## Finding the biaxial strain in the (0001) plane that gives Si3Ge3Sn2C2 (R3m) the wanted volume per atom

Using CP2K 2026.2 with PBE, I searched for the biaxial strain in the (0001) plane at which the volume per atom of Si3Ge3Sn2C2 (R3m) comes to 19.3 Å³, within 0.1 Å³. The settings we could run are -2.4, -1.2, 0, +1.2 and +2.4 %. Nothing in between was computed.

First run at 0 %: 20.0 Å³. The value so far is too high. Since stretching a crystal usually gives it more volume, the next run goes to −2.4 %, which gives 19.3 Å³. This one is inside the tolerance, and the search ends with two runs.